At which share of B replaced by C does the density of AgB (P6_3/mmc) come to 6.4 g/cm³, within 0.1 g/cm³? Calculations with r2SCAN, performed in VASP 6.6.1, are used to answer this. Calculations are available only at the following settings: 0, 25, 50, 75 and 100 %.

A first calculation at 50 % yields 7.4 g/cm³. With the value too high and only one run available, the correct direction is unknown. A run at 100 % gives 6.5 g/cm³. This is within the tolerance of the target, and the search ends.